Search over pressure for a wanted lattice parameter a of Te6H2C7 (P-1)

The aim of this search is to find the pressure at which the lattice parameter a of Te6H2C7 (P-1) reaches 6.502 Å, within 0.020 Å. Each setting is checked by a calculation with r2SCAN+rVV10 in the unnamed plane-wave code. Runs are possible only at the following settings: 0, 1.5, 3 and 4.5 GPa.

At 0 GPa, the starting point, the result is 6.858 Å. It is known that pressure usually shortens the lattice parameters. With the value so far too high, the workflow continues on the side this indicates and calculates 1.5 GPa, which yields 6.645 Å.

A linear estimate based on the last two runs gives about 2.5 GPa, and the run at the nearest available setting, 3 GPa, results in 6.512 Å. Since the result falls inside the tolerance, the search is complete after three runs.